## A target shear modulus among crystals of space group R3c that contain oxygen

Here's a search through 13 crystals of space group R3c that contain oxygen for a shear modulus of 88.22 GPa (tolerance 1.00 GPa). Each shear modulus is a PET-OMat-S calculation in UPET 0.3.1, done one candidate at a time.

From earlier calculations we already know the volume per atom of every candidate:

```
candidate,volume per atom (Å³)
LiTaO3,10.826
TiAlO3,9.750
TiInO3,11.972
CoRuO3,10.543
MnSnO3,12.308
AlBiO3,11.389
MnGeO3,10.377
CrCoO3,9.430
RuBiO3,12.359
MnPtO3,11.511
CrInO3,11.548
MgTiO3,10.522
CrRuO3,10.620
```

For crystals of space group R3c that contain oxygen, earlier results suggest that those with a larger volume per atom mostly have a lower shear modulus. That helps narrow down which candidate to try.

Starting with CrRuO3, the calculated shear modulus is 64.12 GPa.

The value falls short, so the search moves to a smaller volume per atom. TiAlO3, with 9.750 Å³, comes out at 88.03 GPa.

It's within the tolerance, so this is the one. Total: two runs.